For ZnTe (zinc blende), the biaxial strain in the (001) plane is adjusted until the mean nearest-neighbour distance comes to 2.616 Å, within 0.002 Å. The mean nearest-neighbour distance is calculated with PBEsol in VASP 6.6.1. Runs are available only at -1.5, 0, +1.5 and +3 %.

The first setting is +1.5 %. It gives 2.639 Å.

The last result was too high. The next setting was chosen on the side indicated by a known effect. That effect is that stretching a crystal usually moves its atoms apart. With 0 %, the value is 2.628 Å.

A straight line through the last two runs reaches the target at about -1.6 %. The nearest available setting is -1.5 %. It gives 2.616 Å.

This is within the tolerance of the target, so the search stops.